The task is to identify, among 14 films that contain palladium, one with a maximum atomic spin moment of 0.987 μB within 0.100 μB. Calculations with PBE in FLEUR are carried out for one candidate at a time. The geometries were not relaxed in the present calculations. They had been relaxed earlier with PBEsol.

For each candidate, the density of states near the Fermi level has been determined in earlier calculations. These values are as follows.

| candidate | crystal structure | film | DOS within 0.2 eV of the Fermi level (states/eV per atom) |
|---|---|---|---|
| FeCoPd(0001) | – | 12 Å, Pd at the surface | 0.85 |
| Fe2Co4Pd3(001) | – | 12 Å, Fe at the surface | 1.23 |
| Co2Pd(110) | – | 7 Å, Pd at the surface | 1.06 |
| FePd(110) | P4/mmm | 9.4 Å | 0.87 |
| Co4PdIr(110) | – | 7 Å, Ir at the surface | 1.24 |
| Co2PdRh(001) | – | 9 Å, Rh at the surface | 1.22 |
| CrPdSb2(10-10) | – | 7 Å, Sb at the surface | 0.54 |
| FePd3(111) | Cu3Au type | 8.8 Å | 0.82 |
| Co4AgPd(110) | – | 7 Å, Ag at the surface | 0.88 |
| Ni4Pd2Pt3(001) | – | 12 Å, Pd at the surface | 1.53 |
| CrPdSbAs(10-10) | – | 7 Å, As at the surface | 0.54 |
| NiPd(11-20) | R-3m | 8.0 Å | 1.58 |
| MnCoNiPd(110) | – | 8 Å, Co at the surface | 1.03 |
| Co4CuPd(110) | – | 7 Å, Cu at the surface | 0.91 |

For films that contain palladium, a higher density of states near the Fermi level has mostly been accompanied by a smaller maximum atomic spin moment in earlier results. This relation is used to direct the search.

The search started from Co4PdIr(110), for which the calculated maximum atomic spin moment is 1.888 μB. Since the value exceeds the target, the next candidate was chosen with a higher density of states near the Fermi level. This is NiPd(11-20), at 1.58 states/eV per atom, and the result was 0.934 μB. This identifies the crystal sought, and no further candidates need to be examined.